The aim is the biaxial strain in its plane that brings the film height of GeSb2Te4 (single layer) to 11.143 Å within 0.030 Å. The calculations use PET-OMat-S in UPET. Calculations are available only at -2, -1, 0, +1 and +2 %.

The calculation at 0 %, the starting point, gives 10.976 Å. The result lies below the target. To establish the direction, a second run at +2 % is needed, and it gives 10.684 Å. A straight line through the two most recent points meets the target near -1.1 %. The run at -1 %, the nearest possible setting, yields 11.136 Å. The result meets the target of 11.143 Å within the tolerance, ending the search after three runs.